Choosing the biaxial strain in the (100) plane that gives Bi2SeO2 (I4/mmm) a wanted band gap

This search concerns Bi2SeO2 (I4/mmm) and its band gap. The target is 1.489 eV, with a tolerance of 0.020 eV. The setting to vary is the biaxial strain in the (100) plane, and the runs use GLLB-SC in GPAW. All structures had already been relaxed with HSE06. This is a different method from the one used for the values. Calculations are available only at 0, +1, +2 and +3 %.

We begin with a run at 0 %. This gives 1.632 eV. With the starting setting at the edge of what is available and its result above the target, the search can only proceed in one direction. It moves to +2 %, where the calculation returns 1.371 eV. By a linear estimate, the target lies at about +1.1 %. We take the nearest available setting, +1 %. The result is 1.503 eV. That meets the target of 1.489 eV. No further runs are needed.